## Screening crystals of space group Cm that contain phosphorus by formation energy

The search covers 13 crystals of space group Cm that contain phosphorus and looks for a formation energy of −0.381 eV/atom ± 0.020 eV/atom. Each candidate gets its own PBEsol calculation in Quantum ESPRESSO 7.5.

Earlier calculations supply the mean nearest-neighbour distances listed here for all candidates.

| candidate | mean nearest-neighbour distance (Å) |
|---|---|
| Ga6SbAs3P2 | 2.41 |
| AlGaPN | 2.05 |
| AlIn4As3P2 | 2.51 |
| WMoSbP3 | 2.38 |
| Al6SbAs3P2 | 2.42 |
| Ga2In4Sb3P3 | 2.53 |
| AlGaIn4As5P | 2.52 |
| Ga2InP3 | 2.38 |
| Al6As2PN3 | 2.04 |
| Ga3AsP2 | 2.37 |
| In7AsP6 | 2.55 |
| Al2GaAsP2 | 2.38 |
| B6PN5 | 1.60 |

Among crystals of space group Cm that contain phosphorus, earlier results show that a larger mean nearest-neighbour distance mostly goes with a higher formation energy. This guides the choice.

For WMoSbP3, the first candidate, the calculation gives −0.321 eV/atom.

That is too high, so the next candidate has a smaller mean nearest-neighbour distance: Ga3AsP2, at 2.37 Å. It gives −0.370 eV/atom.

This crystal meets the target of −0.381 eV/atom. The search ends after two runs.